**A search among crystals of space group I-4 for a prescribed band gap**

Among 14 crystals of space group I-4, a crystal is sought whose band gap equals 2.0 eV to within 0.2 eV. Candidates are calculated one after the other with PBE in GPAW.

The formation energy of each candidate is known from earlier calculations and is listed below.

\begin{tabular}{lr}
\hline
candidate & formation energy (eV/atom) \\
\hline
ZrGeSn2O8 & -1.982 \\
LiAlSn2P4 & -0.305 \\
LiIn2AgS4 & -0.706 \\
Sr2WMoO8 & -2.623 \\
GeSnO4 & -1.453 \\
SiCO4 & -1.773 \\
TaMoSb2O8 & -1.766 \\
Ta5Nb5Si6 & -0.657 \\
Ca2WMoO8 & -2.597 \\
GaAuGeTe4 & -0.178 \\
Ba2WMoO8 & -2.616 \\
Zn4TeSe2S & -0.654 \\
Mg4NbInO8 & -2.377 \\
Ga2HgSe4 & -0.522 \\
\hline
\end{tabular}

The choice is guided by earlier results for crystals of space group I-4, in which those with a higher formation energy mostly have a smaller band gap. The search begins with Ga2HgSe4, which gives 0.9 eV. As the value falls short of the target, the next candidate is chosen with a lower formation energy. This is Ta5Nb5Si6 (-0.657 eV/atom), which yields 0.0 eV. The result for Ta5Nb5Si6 moved away from the target, contrary to the rule of thumb, so the formation energy is evidently not the only factor. The search continues. With the value too low, TaMoSb2O8 is chosen next for its lower formation energy of -1.766 eV/atom. Its result is 0.0 eV. This is too low, so a crystal with a lower formation energy is taken next: Sr2WMoO8, whose formation energy is -2.623 eV/atom. It gives 3.8 eV. A straight line through the last two results puts the target at a formation energy of about -2.217 eV/atom. Mg4NbInO8 comes nearest among those left, at -2.377 eV/atom. It gives 2.7 eV. A straight line through the last two results puts the target at a formation energy of about -2.220 eV/atom. Of the remaining candidates, ZrGeSn2O8 comes nearest (-1.982 eV/atom), and it gives 1.9 eV. The search is complete, since this crystal meets the target, 2.0 eV.